We look for the pressure that brings the lattice parameter c of Ag (P6_3/mmc) to 9.2334 Å (tolerance 0.0070 Å), using LDA in CP2K 2026.2. Runs are possible only at 0, 2.5, 5 and 7.5 GPa.

Starting at 7.5 GPa, the calculation returns 9.1382 Å. Because pressure usually shortens the lattice parameters, a value that is too low calls for a step toward 2.5 GPa. That run yields 9.2286 Å. The result is close enough to the target of 9.2334 Å. The search stops here.